**The pressure at which LaScAl2O6 (P4/mmm) attains a given lattice parameter a**

Calculations with PBEsol in Quantum ESPRESSO serve to find the pressure at which the lattice parameter a of LaScAl2O6 (P4/mmm) equals 3.6675 Å within 0.0020 Å. Calculations are available only at 0, 3, 6 and 9 GPa.

At 0 GPa, the first run yields 3.6993 Å. Since pressure usually shortens the lattice parameters and the present value is too high, 3 GPa is the natural next setting. It yields 3.6826 Å. A linear estimate from the last two runs puts the target near 5.7 GPa. The closest setting available is 6 GPa, which gives 3.6667 Å. This lies within the tolerance, and the search ends after three runs.

Each run described above appears in the table below, in the order carried out.

```json
[
  {"pressure (GPa)": 0, "a (Å)": 3.6993},
  {"pressure (GPa)": 3, "a (Å)": 3.6826},
  {"pressure (GPa)": 6, "a (Å)": 3.6667}
]
```